This search looks for the biaxial strain in the (001) plane that gives Zn2SiGeN4 (Pc) a volume per atom of 10.882 Å³, to within 0.020 Å³. Each run is a PBEsol calculation in VASP. Runs can be made at 0, +0.75, +1.5 and +2.25 % only.

The search starts at 0 %. This gives 10.788 Å³. The last result was too low. In general, stretching a crystal usually gives it more volume. This led to +1.5 % as the next setting, with a result of 11.003 Å³. The last two runs define a straight line. It meets the target at about +0.66 %. The next run is at +0.75 %, the nearest setting. The result is 10.894 Å³. The value is within the tolerance of the target, so the search stopped.